# Search over biaxial strain in the (100) plane for a target strain normal to the plane in W3MoSe5S3 (Cm)

To find the biaxial strain in the (100) plane at which the strain normal to the plane of W3MoSe5S3 (Cm) comes to 0.4 % within 0.1 %, we ran PET-OMAD-S+D3(BJ) calculations in UPET. Only the settings -1.6, -0.8, +0.8 and +1.6 % were available for the runs.

Starting at +1.6 %, we obtained -0.8 %. Because a crystal that is stretched in a plane usually gets thinner across it and the last result was too low, the next setting followed directly: -0.8 %. Its run gave 0.4 %. It lay within the tolerance, and the search stopped there.